There are 11 crystals of space group P-4m2 that contain bismuth to choose from, and the one wanted has a Debye temperature of 160.87 K, to within 6.00 K. Its Debye temperature is found by calculations with PBEsol in VASP 6.6.1, done for one candidate after another. From previous calculations, the volume per atom is known for all of the candidates. These values are collected in the table.

```
candidate,volume per atom (Å³)
Al4Bi3As,29.49
Al2BiAs,27.10
Li2Mg2BiAs,22.36
In2BiP,31.14
Al4Bi2SbAs,28.81
YScNi2Bi2,20.69
In2BiAs,32.83
In2BiSb,36.27
AlInBi2,34.86
ZrTiCo2Bi2,18.47
GaInBiAs,29.84
```

Among crystals of space group P-4m2 that contain bismuth, the Debye temperature has mostly been found to decrease as the volume per atom becomes larger in earlier results, so this helped decide which candidate to try next.

The first candidate is ZrTiCo2Bi2, and its Debye temperature comes out as 312.13 K. The result lies above the target, so In2BiAs is tried next, as its volume per atom is larger (32.83 Å³). It gives 170.71 K. A straight line through the two latest results points to a volume per atom near 33.83 Å³. The remaining candidate closest to this is AlInBi2 (34.86 Å³). The calculation yields 163.58 K. This is within the tolerance of the target, so this crystal is the one that was looked for.